ZrTi2Pb3O9 (Cmmm): the pressure that gives a lattice parameter a of 5.611 Å within 0.004 Å is sought. Each run uses r2SCAN in the unnamed plane-wave code. The grid of settings is fixed at 0, 2, 4, 6 and 8 GPa, so every run has to use one of these.

The starting run, at 2 GPa, yields 5.655 Å. As pressure usually shortens the lattice parameters, a value that is too high calls for a step toward 4 GPa. That run gives 5.633 Å. The last two runs put the target at about 6.0 GPa on a straight line. The closest setting, 6 GPa, gives 5.613 Å. This result is close enough to 5.611 Å, and the search ends.